This section searches 12 crystals that contain lead for a Young's modulus of 75.5 GPa ± 5.0 GPa. Calculations use SevenNet-0 in SevenNet, one candidate at a time.

Values of the volume per atom, known from earlier calculations, are:

```
candidate             volume per atom (Å³)
HfTiPb2O6 (P4mm)                      13.9
SnPbSO2 (P4/mmm)                      17.4
SrHf2Si6PbO18 (P312)                  14.0
Ti3Pb2S2 (R-3m)                       20.5
Zr3Cu4Pb2 (P-62m)                     18.5
Zr2SnPbO6 (P4/mmm)                    14.8
SiGeSnPb (P-4m2)                      30.7
Ti2Pb2P3F3 (Pmmm)                     17.6
Pb6SeS5 (P2/m)                        27.6
NiCu2PbS4 (I-4)                       20.1
Ti2SnPbO6 (Fm-3m)                     12.4
Sn3PbO8 (Cmmm)                        13.1
```

Earlier results for crystals that contain lead show that those with a larger volume per atom mostly have a lower Young's modulus. This guides the choice of candidates.

Candidate 1: Zr2SnPbO6, result 171.4 GPa. The result exceeds the target. The next choice, Pb6SeS5, has a larger volume per atom of 27.6 Å³ and gives 57.8 GPa. Too low. Next candidate with a smaller volume per atom: Ti3Pb2S2 (20.5 Å³), result 74.9 GPa. The result matches 75.5 GPa, so this crystal is the one sought. The search ends after three runs.